Searching among crystals that contain aluminium for a target band gap

This search goes through 14 crystals that contain aluminium looking for a band gap of 6.0 eV (tolerance 0.2 eV). Each candidate is calculated on its own, using HSE03 in VASP 6.6.1. The crystal structures were relaxed beforehand with PBE. We already have the mean atomic mass for all candidates, listed here:

| candidate | structure | mean atomic mass (u) |
|---|---|---|
| AlInP2 | Cm | 50.94 |
| Al3SbAs2 | P3m1 | 58.76 |
| Al4AsP3 | R3m | 34.47 |
| AlGa2InO6 | R3 | 37.72 |
| ScAlO3 | R-3 | 23.99 |
| AlGaIn2O6 | R3 | 42.23 |
| ScAlGa2O6 | R3 | 30.74 |
| Al2GaBAs4 | Pm | 54.27 |
| GaAlSb2 | Pmn2_1 | 85.06 |
| Al4SbAs2P | Pmm2 | 51.31 |
| AlGa2SbP2 | P3m1 | 58.36 |
| AlInCu2O4 | P-3m1 | 41.61 |
| AlAs | wurtzite | 50.95 |
| Y2ScAlO6 | R3 | 34.57 |

Among crystals that contain aluminium, a higher mean atomic mass mostly goes with a smaller band gap in earlier results. We use that to guide the choice. The first run is GaAlSb2, giving 1.1 eV. Too low, so we chose AlGaIn2O6, with a lower mean atomic mass of 42.23 u. It gives 3.3 eV. That falls short. Trying a lower mean atomic mass with ScAlO3 (23.99 u) gives 6.0 eV. That matches 6.0 eV within the tolerance, so this is our crystal.